Exercise: at which strain along [0001] under uniaxial stress does the transverse strain of Zn3Cd2Se2S3 (R3m) reach 0.85 %, within 0.08 %? We answer this with calculations using Stillinger-Weber in LAMMPS. The runs can be done at -3, -1.5, +1.5 and +3 %. No other settings are possible.

The first run is at −1.5 %. It gives 0.42 %. We have a value that is too low. It is known that a crystal that is stretched in one direction usually shrinks across it. This points to −3 % as the next setting. That run gives 0.87 %.

At −3 % we get 0.87 %. This is close enough to 0.85 %. In total we made two runs. The exact target of 0.85 % would lie at about −2.93 %, by interpolation between the runs.